## Finding the share of Sc replaced by Al at which ScInN2 (R3m) has the wanted lattice parameter a

Using PBEsol in the unnamed code, we search for the share of Sc replaced by Al that brings the lattice parameter a of ScInN2 (R3m) to 3.41 Å, accepting any result within 0.01 Å. The available settings are 0, 33.3, 66.7 and 100 %, and any answer must come from this list.

The search begins at 66.7 %, with a result of 3.37 Å. The value is below the target. With only one point we cannot yet see the direction, so the next run was at 100 %, giving 3.30 Å. A linear estimate from the two most recent runs gives about 48 %. The nearest available setting is 33.3 %, which yields 3.43 Å. Settings 33.3 % and 66.7 % sit next to each other and their results enclose the target of 3.41 Å. Neither is close enough to count. The nearer one is 33.3 %, which gave 3.43 Å. Drawing a straight line between the two results, the target would be met at roughly 44 %.